This section describes how I searched 10 films with (10-10) faces that contain oxygen for a work function of 6.9 eV (within 0.1 eV), computing the work function for each candidate in turn with PBEsol in the unnamed code.

Each candidate's mean nearest-neighbour distance was already available from earlier calculations. I list them here.

| candidate | crystal structure | film | mean nearest-neighbour distance (Å) |
|---|---|---|---|
| Mn2ZnO6(10-10) | P-31m | 12.4 Å | 1.7645 |
| NaCr2Ag3O4(10-10) | – | 10 Å, Na at the surface | 2.0326 |
| Ti6NO(10-10) | P-31c | 8.9 Å | 2.0262 |
| Hf2CO(10-10) | R-3m | 5.6 Å | 2.0987 |
| CrAg2O2(10-10) | P-3m1 | 10.1 Å | 2.0358 |
| CdCoO2(10-10) | R-3m | 5.3 Å | 1.9928 |
| GaCuO2(10-10) | R-3m | 6.9 Å | 1.8392 |
| Cr2CuAg3O4(10-10) | – | 10 Å, Cu at the surface | 2.0131 |
| MgCdO2(10-10) | R-3m | 4.5 Å | 2.0017 |
| AlAgO2(10-10) | R-3m | 5.8 Å | 1.8898 |

Among films with (10-10) faces that contain oxygen, a larger mean nearest-neighbour distance has mostly gone with a smaller work function in earlier results, and I chose candidates accordingly.

The first candidate is CdCoO2(10-10), whose work function comes out as 4.3 eV. Since the result falls short of the target, the next candidate has a smaller mean nearest-neighbour distance. I took Mn2ZnO6(10-10) (1.7645 Å) and obtained 7.0 eV. With this result, the crystal meets the target value 6.9 eV, and no further candidates were needed.